The task is to determine at which biaxial strain in the (0001) plane the in-plane stress of NbP (WC type) comes to -4.15 GPa within 0.40 GPa. Each run is a PET-MAD-S 1.6 calculation in UPET. Only the settings -1.5, -0.75, +0.75 and +1.5 % are open to calculation, so the search proceeds over this list alone.

Starting at +0.75 %, we find 2.05 GPa. At this stage the value is too high. It is known that more stretching needs more tensile stress, and so the setting -0.75 % should bring the value closer to the target. The run gives -2.10 GPa. A straight line through the last two runs reaches the target at about -1.49 %. The nearest available setting is -1.5 %, and it gives -4.26 GPa. Since this is close enough to the target of -4.15 GPa, no further runs are needed.